Among 11 crystals with the wurtzite structure, which one reaches an elastic constant C12 of 113.3 GPa, within 4.0 GPa? We calculate the elastic constant C12 with PET-OMat-S+D3(BJ) in UPET, candidate by candidate.

The mean nearest-neighbour distance of every candidate is known from earlier calculations. Here they are.

```
candidate  mean nearest-neighbour distance (Å)
ZnTe                                      2.64
MgO                                       1.98
CdTe                                      2.82
InAs                                      2.65
HgTe                                      2.84
InP                                       2.55
InSb                                      2.83
AlN                                       1.89
InN                                       2.17
GaN                                       1.95
BN                                        1.56
```

For crystals with the wurtzite structure, mean nearest-neighbour distance and elastic constant C12 tend to move in opposite directions. A larger mean nearest-neighbour distance mostly means a lower elastic constant C12. This trend steers the search.

We calculate InP first. Its elastic constant C12 is 48.3 GPa.

The result is too low. AlN has a smaller mean nearest-neighbour distance, namely 1.89 Å. It comes out at 131.3 GPa.

The linear estimate from the last two results is a mean nearest-neighbour distance of about 2.03 Å. Among the remaining candidates, MgO is nearest, with 1.98 Å. The result is 102.1 GPa.

Drawing a straight line through the last two results gives about 1.95 Å for the mean nearest-neighbour distance. Of those left, GaN (1.95 Å) is nearest: 106.8 GPa.

The search ends here without a match. From the results so far and the rule that guided the search, the wanted crystal should have a mean nearest-neighbour distance between 1.89 Å and 1.95 Å. None of the untried candidates has a mean nearest-neighbour distance in that range. The closest result was that of GaN, at 106.8 GPa.